The density is calculated with r2SCAN in VASP for one candidate at a time, until one of 9 crystals with the cubic perovskite structure gives 6.8 g/cm³ within 0.1 g/cm³.

The following table gives the mean atomic mass of each candidate, known in advance.

```
candidate  mean atomic mass (u)
KPtF3                      58.2
KHgCl3                     69.2
CaFeH3                     19.8
SiPbO3                     56.7
RbMnH3                     28.7
NaHgH3                     45.3
CaMoO3                     36.8
KAgF3                      40.8
RbFeF3                     39.7
```

Among crystals with the cubic perovskite structure, a higher mean atomic mass has mostly been found together with a higher density in earlier calculations, and the search is guided accordingly. The search starts with CaFeH3, for which 3.8 g/cm³ is obtained. The result is too low. NaHgH3, whose mean atomic mass is higher at 45.3 u, follows and gives 6.1 g/cm³. From a straight line through the two latest results, a mean atomic mass of about 53.1 u is expected. Of the remaining crystals, SiPbO3 (56.7 u) is nearest, giving 9.3 g/cm³. The search was ended without a match. From the results obtained and the rule applied in the search, the wanted crystal is expected to have a mean atomic mass between 45.3 u and 56.7 u, but none of the untried candidates falls in this range. The closest value was found for NaHgH3, at 6.1 g/cm³.